The question: at which strain along [0001] under uniaxial stress does the volume per atom of Cd4Te2SeS (P3m1) reach 30.206 Å³, within 0.030 Å³? Calculations with Stillinger-Weber in LAMMPS answer it. Runs are available only at -2, -1, 0, +1 and +2 %.

We begin at 0 %. The result is 29.931 Å³. At this point the value is too low. A known fact helps here: stretching a crystal usually gives it more volume. It points the search toward +1 %. The value for +1 % is 30.076 Å³.

By a linear estimate, the target lies at about +1.9 %. The nearest setting available is +2 %, which yields 30.221 Å³. This meets the target. At +2 %, the value is 30.221 Å³. The search took three runs.